Selecting among crystals of space group P4/mmm by net spin moment per atom

To find which of 10 crystals of space group P4/mmm reaches a net spin moment per atom of 1.83 μB within 0.07 μB, the candidates are calculated one after another with SIESTA at the PBEsol level. Earlier calculations provide the density of states near the Fermi level for every candidate, as summarised below.

```
candidate,DOS within 0.2 eV of the Fermi level (states/eV per atom)
Fe5Co2NiPt2,0.784
CdFeO2,0.496
ZrCrN2,0.349
Fe2CoNi,1.163
Sr2VMnO6,0.197
MgFeO2,0.421
La2AlFeO6,0.258
MnFe6Pt,1.023
FePd,0.646
SrCaRu2O6,0.638
```

Earlier results for crystals of space group P4/mmm show that those with a higher density of states near the Fermi level mostly have a larger net spin moment per atom, and this trend guided the choice of candidates.

The search starts with ZrCrN2, for which the calculation gives 0.73 μB. As the result falls short of the target, the search turns to a crystal with a higher density of states near the Fermi level, namely Fe5Co2NiPt2 (0.784 states/eV per atom), and obtains 1.84 μB. This value matches the target of 1.83 μB within the tolerance, so this crystal is the one sought.